Finding the thickness of a film with (110) faces that gives InAs (zinc blende) a chosen minimum direct gap

The task is to find the thickness of a film with (110) faces at which InAs (zinc blende) has a minimum direct gap of 0.513 eV, within 0.070 eV, using LDA in GPAW. The crystal structures come from an earlier relaxation with r2SCAN. Calculations are available only at 4.3, 8.6, 12.9 and 17.2 Å.

At 8.6 Å, the first run gives 0.827 eV. The result lies above the target, and one run cannot tell which way to move. Trying 4.3 Å gives 1.782 eV. Since the last step went the wrong way, 17.2 Å, on the other side, comes next and gives 0.326 eV. Between 8.6 Å and 17.2 Å the target must be crossed, so 12.9 Å comes next. It gives 0.499 eV. That lies close enough to the target of 0.513 eV, and the search stops here.